Which of 12 crystals of three elements has a maximum zone-centre phonon frequency without LO shift of 698.20 cm⁻¹, within 20.00 cm⁻¹? The maximum zone-centre phonon frequency without LO shift is calculated for one candidate at a time with SevenNet-0+D3(BJ) in SevenNet 0.13.0. Earlier calculations give the mean nearest-neighbour distance of every candidate. These values are collected in the following table.

```
candidate  structure  mean nearest-neighbour distance (Å)
Sc2I3Br3          R3                                2.734
YScN2         P4/mmm                                2.350
Sb2Te2Se        R-3m                                2.989
ScGaO3          C2/m                                1.897
Li8GeO6          R-3                                1.910
CaZnCl4         P2/m                                2.510
Mg5SeS4         Imm2                                2.447
Li2SnO3       Cmc2_1                                1.949
Rb2PdF6        Fm-3m                                2.194
ZrSi5N8        F-43m                                1.863
Zn2PI            R3m                                2.415
ScInO3          C2/m                                2.059
```

Among crystals of three elements, a larger mean nearest-neighbour distance has in earlier results mostly gone together with a lower maximum zone-centre phonon frequency without LO shift. The search draws on this tendency. Starting with Sb2Te2Se, we obtain 176.13 cm⁻¹. This is too low, so a crystal with a smaller mean nearest-neighbour distance comes next. It is YScN2, with a mean nearest-neighbour distance of 2.350 Å, and it gives 506.86 cm⁻¹. The straight line through the previous two results points to a mean nearest-neighbour distance of about 1.980 Å. The nearest candidate left is Li2SnO3, whose mean nearest-neighbour distance is 1.949 Å. The result is 669.11 cm⁻¹. A straight line through the last two results puts the target at a mean nearest-neighbour distance of about 1.877 Å. Among the remaining candidates, ZrSi5N8 comes nearest with 1.863 Å, and it gives 1115.22 cm⁻¹. The last two results define a straight line. It reaches the target at a mean nearest-neighbour distance of roughly 1.943 Å, so Li8GeO6, at 1.910 Å, is next. Its value is 666.62 cm⁻¹. Too low a result points to a crystal with a smaller mean nearest-neighbour distance. The choice is ScGaO3, with 1.897 Å. It yields 704.07 cm⁻¹. This lies within the tolerance. This crystal is the one that was sought.